We look for the biaxial strain in the (0001) plane at which Rb2PtC2 (P-3m1) has an isotopically pure lattice thermal conductivity at 300 K of 4.36 W/(m K). A result within 0.20 W/(m K) of this counts as a match. All runs use PBEsol in VASP 6.6.1. We cannot choose any setting we like here. The only ones we can run are -1.5, 0, +1.5 and +3 %.

We begin at 0 %. This first run gives 6.89 W/(m K).

We are too high so far. A single run does not show which way to go, so a second run at +3 % is needed. It gives 4.25 W/(m K).

This is close enough to the target of 4.36 W/(m K), so the search ends after two runs.

If we want exactly 4.36 W/(m K), interpolating between the runs gives a setting of about +2.87 %.